The aim of this series is to determine at which strain along [11-20] under uniaxial stress the minimum direct gap of Li2ZrN2 (P-3m1) reaches 2.427 eV, within 0.007 eV. Calculations with PW91 in PySCF are used to answer this. The geometries were not relaxed in the present calculations. They had been relaxed earlier with PBEsol. Only the settings -1.5, 0, +1.5 and +3 % are open to calculation in the present work.

The initial run was made at 0 % and produced 2.406 eV. To determine the direction of change, given that the value is too low, a second run was made at +3 %. It produced 2.444 eV. A straight line through the last two runs reaches the target at about +1.7 %. The nearest available setting is +1.5 %, which gave 2.427 eV. The result is within the tolerance, so no further runs are required.

For reference, all runs reported so far are summarised in the table below, in order of execution.

| strain (%) | minimum direct gap (eV) |
|---|---|
| 0 | 2.406 |
| 3 | 2.444 |
| 1.5 | 2.427 |